Among 9 crystals of three elements, one with a minimum direct gap of 1.60 eV is sought. The tolerance is 0.03 eV. Calculations run one by one with GPAW 26.7.0 with local orbitals and PBE. Before these calculations, all structures were relaxed with PBEsol. Already known for all candidates is the mean atomic mass. It appears in the table.

```
candidate     structure  mean atomic mass (u)
SnSiO4               P2                    35
MgZn2Te3           Imm2                    90
LiPN2             I-42d                    16
Ga4AsP3           P-4m2                    56
MgZn2Se3           Imm2                    65
NaBiSe2             R3m                    97
Zn2SeS            P-4m2                    60
NaBiTe2             R3m                   122
ZrCoBi     half-Heusler                   120
```

This search draws on earlier results for crystals of three elements. In those, the minimum direct gap was mostly smaller when the mean atomic mass was higher. The next candidate is chosen accordingly.

Candidate one is NaBiTe2. The calculated value is 1.19 eV. A result that is too low calls for a lower mean atomic mass. The candidate NaBiSe2 has 97 u. It yields 1.56 eV. If the last two results are joined by a straight line, the target corresponds to a mean atomic mass of roughly 94 u. Among those not yet calculated, MgZn2Te3 (90 u) is nearest, and the result is 1.59 eV. This is the crystal sought. The search stops after three runs.